The question was which biaxial strain in the (0001) plane gave GaIn2As3 (P6_3mc) a mean nearest-neighbour distance of 2.5598 Å, within 0.0010 Å. It was answered with calculations using PET-MAD-S 1.6 in UPET 0.3.1. Only the settings -1, -0.5, 0, +0.5 and +1 % were available for the runs.

The search began at 0 %, which gave 2.5487 Å. At this point the result was too low. It is known that stretching a crystal usually moves its atoms apart. The search therefore moved to +0.5 %, which gave 2.5544 Å.

A linear estimate from the last two runs put the target at about +0.97 %, so the next run was made at the nearest available setting, +1 %. It gave 2.5600 Å. This was within the tolerance of the target, and the search ended after three runs.